Which of 12 crystals that contain tin has a minimum direct gap of 1.11 eV, within 0.06 eV? The minimum direct gap is calculated with PBE in GPAW, one candidate at a time. The crystal structures were relaxed beforehand with rev-vdW-DF2.

Each candidate comes with a known mean atomic mass:

```
candidate	mean atomic mass (u)
SnPbTeS (Pmn2_1)	121.39
Ge6Sn2Se5S3 (Pm)	72.76
MgSn2O3 (P4/nmm)	51.62
GeSnO2 (Cmc2_1)	55.83
PtSnSe3S (C2/m)	97.13
GeSnO2 (P4/nmm)	55.83
PbSnS2 (P3m1)	97.51
Ge2Sn2TeSe3 (Pm)	93.40
SnTe (P6_3/mmc)	123.16
Ge3SnSe4 (Pm)	81.56
CdSn3O4 (P4mm)	66.57
SnTe (zinc blende)	123.16
```

Among crystals that contain tin, a higher mean atomic mass mostly goes with a smaller minimum direct gap, according to earlier results. The choice of candidate follows this.

Calculated first, SnTe (P6_3/mmc) gives a minimum direct gap of 0.46 eV.

The value falls short, so the next candidate has a lower mean atomic mass: PtSnSe3S (97.13 u), giving 0.80 eV.

By a straight line through the last two results, the target lies at a mean atomic mass of roughly 73.40 u. Next is Ge6Sn2Se5S3 (72.76 u), with a result of 0.82 eV.

That is too low, so a crystal with a lower mean atomic mass comes next: GeSnO2 (Cmc2_1), with 55.83 u. It gives 2.10 eV.

A straight line through the last two results puts the target at a mean atomic mass of about 68.92 u. Of those left, CdSn3O4 comes nearest (66.57 u), and it gives 1.23 eV.

The results and the rule behind the search point to a mean atomic mass between 66.57 u and 72.76 u, and none of the untried candidates lies within that range. Of the crystals computed in five runs, CdSn3O4 came closest, at 1.23 eV.